### Finding a crystal with a target change in volume per atom among point defects in crystals that contain mercury

Among 11 point defects in crystals that contain mercury, we search for one with a change in volume per atom of −0.4 %, within 0.1 %, calculating each candidate in turn with PET-OMat-S in UPET 0.3.1.

The following table collects the distance to the site's neighbours of each candidate, as known from earlier calculations.

| candidate | crystal structure | defect | mean distance to neighbours (Å) |
|---|---|---|---|
| Ac4LiHgGe2 | R-3m | Zn-doped, cell of 32 atoms | 3.3273 |
| ZnCdHgS3 | P3m1 | 16.7% Ag | 2.5238 |
| Hg6TeSe2S3 | P3m1 | 16.7% P | 2.5638 |
| Hg2PI | R3m | 25% Se | 2.8065 |
| Zn7HgTe8 | Pm | 14.3% B | 2.4417 |
| MgZn2HgSe4 | Pmm2 | S-doped, cell of 32 atoms | 2.5000 |
| ZnHg2Te3 | C2 | Au-doped, cell of 24 atoms | 2.6448 |
| MgCd2Hg2Te5 | I-4m2 | Sb-doped, cell of 30 atoms | 2.7658 |
| Ag2HgSnTe2Se2 | Fmm2 | Bi-doped, cell of 32 atoms | 2.9263 |
| CdHgTeSe | R3m | Ga-doped, cell of 28 atoms | 2.6277 |
| Hg3Te2Se | I-4m2 | S-doped, cell of 30 atoms | 2.6566 |

The search draws on a trend in earlier results for point defects in crystals that contain mercury. Those with a larger distance to the site's neighbours mostly show a larger change in volume per atom.

First up is Hg2PI with 25% Se, yielding 3.2 %. To bring the value down, we try S-doped MgZn2HgSe4, with a distance to the site's neighbours of 2.5000 Å, which is smaller. It returns −0.9 %. A linear estimate from the last two results points to a distance to the site's neighbours near 2.5374 Å. The closest candidate left is ZnCdHgS3 with 16.7% Ag, at 2.5238 Å, which yields −0.6 %. Since the value lies below the target, we choose Hg6TeSe2S3 with 16.7% P for its larger distance to the site's neighbours, 2.5638 Å. Its result is −0.4 %. With that, the search finds its crystal and ends.